**Search over pressure for a target band gap of Mo4Se7S (Cm)**

The aim is a band gap of 0.87 eV for Mo4Se7S (Cm), within 0.01 eV, and the pressure needed for it is determined by calculation (r2SCAN+rVV10, VASP 6.6.1). The choice of setting is confined to 0, 1, 2, 3 and 4 GPa, as runs cannot be performed anywhere else.

A first run was made at 0 GPa, giving 0.94 eV. As the value from the first run, made at the edge of the available settings, was too high, only settings on one side are left to be considered. The run with 1 GPa gives 0.87 eV. The tolerance is met, so the search is ended here.